Which of these 9 crystals of space group R3m reaches an effective electron mass of 0.45 mₑ, within 0.01 mₑ? We find out by running r2SCAN+rVV10 in VASP 6.6.1 on one candidate after another. The structures used here had already been relaxed with rev-vdW-DF2. Here is the minimum direct gap for each candidate, taken from earlier calculations.

| candidate | minimum direct gap (eV) |
|---|---|
| Bi2SeO2 | 1.511 |
| Ge2Bi2Te4S | 0.965 |
| YbGePI | 1.418 |
| GeSb2Te3Se | 0.379 |
| GeSe | 0.487 |
| Ge3SnSe3S | 0.387 |
| SnBiSbTe4 | 0.396 |
| Ge4SnTe4S | 0.672 |
| Ge2Sb2Te4S | 0.534 |

We can use a trend from earlier results. For crystals of space group R3m, the effective electron mass is mostly larger where the minimum direct gap is larger.

Our first calculation, for GeSb2Te3Se, gives 0.13 mₑ.

Since the result is below the target, we pick YbGePI, with a larger minimum direct gap of 1.418 eV. Result: 0.45 mₑ.

So this is the crystal we wanted, and the search ends here.